The question was at which biaxial strain in the (100) plane the in-plane stress of Zr2TeSe3 (Cm) reached 0.55 GPa, within 0.10 GPa. We answered it with r2SCAN+D3(BJ) calculations in VASP. We could run the calculations at -1, -0.5, +0.5 and +1 % and at no other settings.

First we tried +1 %. That gave 1.18 GPa.

More stretching needs more tensile stress. The value so far was too high, so this fixed the side to search. We ran +0.5 % and obtained 0.60 GPa. This was within the tolerance. The search stopped.